### Locating a crystal with a given effective hole mass among crystals that contain aluminium

Among 10 crystals that contain aluminium, which one has an effective hole mass of 0.21 mₑ, to within 0.02 mₑ? Each candidate is calculated in turn with PBEsol, using GPAW 26.7.0. The geometries come from an earlier relaxation with r2SCAN.

Earlier calculations have already provided the minimum direct gap for all the candidates, which are listed here.

| candidate | structure | minimum direct gap (eV) |
|---|---|---|
| SrHfAl2O6 | P4/mmm | 2.721 |
| CaAl2C2 | P-3m1 | 1.816 |
| ZnAlSbTe | R3m | 1.112 |
| AlGaIn6Se8 | Amm2 | 0.383 |
| Al3SbAsP | P3m1 | 0.653 |
| Al5As4P | Cm | 1.837 |
| AlIn7P8 | P-42m | 0.791 |
| BeAl2C2 | P-3m1 | 2.972 |
| Al4As3P | Amm2 | 1.325 |
| Zn2AlCuS4 | I-42m | 1.582 |

In earlier results for crystals that contain aluminium, crystals with a larger minimum direct gap have usually had a larger effective hole mass. The search makes use of this trend.

We start with Zn2AlCuS4. Its effective hole mass is calculated to be 0.59 mₑ.

This is too high, so the next candidate should have a smaller minimum direct gap: AlIn7P8, with 0.791 eV. It gives 0.15 mₑ.

A straight line through the last two results puts the target at a minimum direct gap of about 0.899 eV. Of the remaining candidates, ZnAlSbTe comes nearest (1.112 eV), and it gives 0.18 mₑ.

The last two results, joined by a straight line, point to a minimum direct gap near 1.433 eV. We therefore try Al4As3P (1.325 eV), the nearest remaining candidate, and obtain 0.25 mₑ.

Over four runs, no crystal matched. Taking the results and the search rule together, the minimum direct gap of the crystal sought ought to lie between 1.112 eV and 1.325 eV. No candidate left untried has a value in that range, so the search ends here. The best result was 0.18 mₑ, for ZnAlSbTe.